Finding a crystal with a wanted effective electron mass among crystals that contain scandium

This search goes through 12 crystals that contain scandium to find one with an effective electron mass of 0.86 mₑ, within 0.03 mₑ. The effective electron mass is calculated with AM05 in VASP 6.6.1, one candidate at a time. For the geometry, the structures were taken as relaxed earlier with PBEsol.

Since the minimum direct gap of each candidate was calculated earlier, we can list it right away:

```
candidate            minimum direct gap (eV)
ScZnGaO4 (R3m)                          1.82
ScAl2N3 (P6_3mc)                        3.21
ScAlGa4In2Se12 (P1)                     0.86
LuScSi2O7 (C2)                          4.94
ScZnInO4 (R3m)                          1.92
ScZnAlO4 (R3m)                          2.58
ScAl2GaN4 (P3m1)                        2.97
ScAl2GaO6 (R3)                          4.84
YSc2InN4 (P2/m)                         0.69
ScAl2N3 (P3m1)                          2.96
KScSn2O6 (P4/mmm)                       2.39
Sc4InN5 (I4/m)                          1.43
```

What do earlier results for crystals that contain scandium tell us? Mostly, a larger minimum direct gap goes together with a larger effective electron mass, and we will let this guide the choice.

We begin with ScZnAlO4. Its calculated effective electron mass is 0.32 mₑ.

Because the result is too low, we choose ScAl2N3 (P6_3mc), whose minimum direct gap of 3.21 eV is larger. Its result is 0.86 mₑ.

That value is close enough to the target of 0.86 mₑ, and this crystal is the one the search was after. It took two runs.